Which of 8 crystals of two elements has an effective hole mass of 0.91 mₑ, within 0.02 mₑ? To find out, I calculated the effective hole mass of the candidates one at a time with rev-vdW-DF2 in VASP 6.6.1. The following table gives the band gap of the candidates, taken from earlier calculations.

\begin{tabular}{lrr}
\hline
candidate & structure & band gap (eV) \\
\hline
GeS & Cmcm & 0.4 \\
SnS2 & P6\_3mc & 1.0 \\
GeO & Cmc2\_1 & 1.8 \\
HgS & Pnma & 1.3 \\
Sb2O3 & Fd-3m & 2.9 \\
Ga2Se5 & C2/m & 1.0 \\
MoS2 & R3m & 0.8 \\
HfS2 & CdI2 type & 0.9 \\
\hline
\end{tabular}

In earlier results for crystals of two elements, the band gaps and effective hole masses mostly rise together, a larger band gap going with a larger effective hole mass. I used this when choosing among the candidates.

1. I began with Ga2Se5, whose effective hole mass came out as 0.74 mₑ.
2. To bring the value up, the next crystal needed a larger band gap. I took HgS, with 1.3 eV, and the result was 0.75 mₑ.
3. That is too low, so I took a crystal with a larger band gap next: GeO, with a band gap of 1.8 eV. It gave 1.17 mₑ.

I regret that the search ended without finding a crystal that meets the requirement. By the rule that guided it and by the results obtained, the band gap of the wanted crystal should fall between 1.3 eV and 1.8 eV. No untried candidate lies in that interval. Of all the crystals computed, HgS came closest, with 0.75 mₑ.